The aim is to find the pressure that brings the change in volume per atom of Cd2SnTeSe2 (P3m1) to −4.37 %, to within 0.30 %. Calculations use PBEsol in VASP. Only the settings 1.5, 3, 4.5 and 6 GPa are available for runs.

A first run at 6 GPa returns −7.80 %.

Starting from an extreme setting left just one direction open once the first value proved too low. Next in line is 4.5 GPa, which yields −6.15 %.

The linear estimate from the last two runs is about 2.9 GPa. At 3 GPa, the nearest setting available, the result is −4.32 %.

The target of −4.37 % is thus met within the tolerance after three runs.